We searched 10 zinc-doped crystals for a maximum gap near the Fermi level of 2.53 eV within 0.10 eV, calculating one candidate at a time with PBEsol in Quantum ESPRESSO. From earlier calculations, the candidates have the following changes in volume per atom:

\begin{tabular}{lrrr}
\hline
candidate & crystal structure & defect & change in volume (\%) \\
\hline
GaAlN2 & Pmn2\_1 & Zn-doped, cell of 32 atoms & 0.200 \\
GaAl3N4 & Pm & Zn-doped, cell of 32 atoms & 0.826 \\
AlGa2In2P5 & R3m & Zn-doped, cell of 30 atoms & -0.398 \\
YGa3N4 & P-43m & Zn-doped, cell of 32 atoms & -2.789 \\
Sc2CdS4 & spinel & Zn-doped, cell of 28 atoms & -1.922 \\
MgCr2O4 & I4\_1/amd & Zn-doped, cell of 28 atoms & -0.169 \\
Li2Ta2PbO7 & I4/mmm & Zn-doped, cell of 24 atoms & 0.620 \\
GaN & wurtzite & Zn-doped, cell of 36 atoms & 0.236 \\
AlInAsP & Pmm2 & Zn-doped, cell of 24 atoms & -0.358 \\
ScAlO3 & R32 & Zn-doped, cell of 40 atoms & 1.231 \\
\hline
\end{tabular}

Earlier results show that, for zinc-doped crystals, the maximum gap near the Fermi level is mostly larger when the change in volume per atom is larger. This guides which candidate comes next. First up is Zn-doped MgCr2O4: 1.26 eV. Since the value is too low, we pick Zn-doped ScAlO3 with its larger change in volume per atom (1.231 %) and obtain 4.26 eV. By a straight line through the last two results, the target lies at a change in volume per atom of about 0.424 %. The closest remaining crystal, Zn-doped GaN (0.236 %), gives 1.78 eV. A straight line through the last two results puts the target at a change in volume per atom of about 0.537 %. Closest among those left is Zn-doped Li2Ta2PbO7 (0.620 %), which gives 2.52 eV. This lies close enough to the target of 2.53 eV, which makes this crystal the answer.